Our aim was to locate the biaxial strain in the (001) plane at which Sr2SeSO2 (Cc) has a volume per atom of 22.201 Å³, allowing a deviation of 0.040 Å³, and we did this through a series of PBE+D4 calculations in CP2K 2026.2. The calculations could only be carried out at 0, +1, +2 and +3 %, so the answer has to be read from these settings.

At 0 %, the first calculation returned 21.712 Å³. Since stretching a crystal usually gives it more volume, and the value found so far was too low, the search shifted to +2 %, where the result was 22.214 Å³. This lies within the tolerance, so the search ended here after two runs.